# Finding the pressure that gives CsPbI3 (cubic perovskite) a chosen volume per atom

For CsPbI3 (cubic perovskite), we want the pressure that gives a volume per atom of 39.4 Å³ within 0.4 Å³. Calculations with PBEsol+D3(BJ) in VASP 6.6.1 settle this. Only the settings 0, 2, 4 and 6 GPa are available for runs.

At 0 GPa, the first result is 46.3 Å³. The value so far is too high. Since pressure lowers the volume per atom, the next run uses 2 GPa, which gives 42.7 Å³. From the last two runs, a linear estimate places the target at about 3.8 GPa. At 4 GPa, the nearest available setting, we obtain 40.2 Å³. We are closer, but not there yet. Going further, to 6 GPa, gives 38.3 Å³. Neither 4 GPa nor 6 GPa gives a result within the tolerance, although the target of 39.4 Å³ lies between them and no setting lies between the two. Of these, 4 GPa is closest, with 40.2 Å³. Drawing a straight line between the two results, the target would be reached at about 4.8 GPa.